For ScAl3 (Cu3Au type), the strain normal to the plane is to be brought to 0.4 %, within 0.1 %, by choosing the biaxial strain in the (001) plane. Calculations with PET-OMat-S in UPET at different settings settle the question. Calculations are available only at -1.5, -0.75, +0.75 and +1.5 %, so the answer has to be chosen from among these settings.

A first calculation at +1.5 % yields −0.7 %.
As the value we have is too low, we use the fact that a crystal that is stretched in a plane usually gets thinner across it to decide where to go next. This points to −0.75 %, for which the calculation gives 0.4 %.
Since this lies within the tolerance of the target value, we stop here, having made two runs in total.